The search covers 11 crystals that contain nitrogen, looking for a mean nearest-neighbour distance of 1.746 Å within 0.030 Å. I calculated the mean nearest-neighbour distance for one candidate at a time, with PBE in VASP 6.6.1. Before starting, we already had the mean atomic mass for all candidates, given in the following table.

```
candidate   structure  mean atomic mass (u)
ZrHfN2           C2/m                 74.43
Sm3InN          Pm-3m                115.98
Zr2Hf2C3N         R3m                 73.68
Al4B4As3N5       P3m1                 27.87
Sc7AlN8          P2/m                 28.36
InN         NiAs type                 64.41
NaNO3             R3m                 17.00
HfSn2N4            Pm                 67.42
AlGa5N6          P31m                 38.30
HfNb2N3        I4/mmm                 67.72
Sc4GaInN6        Pmmm                 37.37
```

For crystals that contain nitrogen, earlier results suggest a trend: the mean atomic mass and the mean nearest-neighbour distance tend to rise together, so those with a higher mean atomic mass mostly have a larger mean nearest-neighbour distance. This guides which one to pick.

For the first run I took ZrHfN2, and the result is 2.265 Å. That is too high, so the next candidate should have a lower mean atomic mass: Al4B4As3N5, with a mean atomic mass of 27.87 u. It gives 1.814 Å. From a linear estimate based on the last two results, a mean atomic mass of about 20.85 u is needed. Among the remaining crystals NaNO3, at 17.00 u, is nearest to that. It gives 1.520 Å. So the search ends here with no hit. It is worth seeing how that conclusion is reached. The results and the guiding rule together say the wanted crystal should have a mean atomic mass between 17.00 u and 27.87 u, and when I checked the candidates we had not run yet, none of them fell between those values. The closest result was Al4B4As3N5's, at 1.814 Å.